Selection from crystals of four elements by effective hole mass

Calculations with HSE06 in the unnamed plane-wave code are performed on one candidate at a time to find which of 11 crystals of four elements has an effective hole mass of 1.23 mₑ, within 0.04 mₑ. The band gap of each candidate, known from earlier calculations, is listed in the following table.

\begin{tabular}{lrr}
\hline
candidate & structure & band gap (eV) \\
\hline
ZnAl2SiAs4 & I-42m & 1.96 \\
TiGe3N4O2 & P1 & 4.43 \\
Al6SbAs4P & P3m1 & 1.23 \\
Ca2MgHg3O6 & C2/m & 3.68 \\
Zn3Be3Te4Se2 & P1 & 2.73 \\
La2TaN3O & Immm & 1.26 \\
Zn3Be2SeS4 & I-4m2 & 3.87 \\
ZrZnCu2Se4 & I-4 & 1.86 \\
Y2TaN3O & Immm & 1.21 \\
AlGaIn2Sb4 & R3m & 0.43 \\
MgGaInTe4 & I-4 & 2.14 \\
\hline
\end{tabular}

The choice of candidates was guided by earlier results for crystals of four elements, according to which those with a larger band gap mostly show a larger effective hole mass.

The search is begun with Y2TaN3O, giving 0.30 mₑ.

The result lies below the target. Accordingly, MgGaInTe4, whose band gap of 2.14 eV is larger, is calculated next and gives 0.31 mₑ.

The value is too low, and Ca2MgHg3O6, having a larger band gap of 3.68 eV, is therefore examined. It gives 1.25 mₑ.

This crystal meets the target within the tolerance and is thus the one being looked for.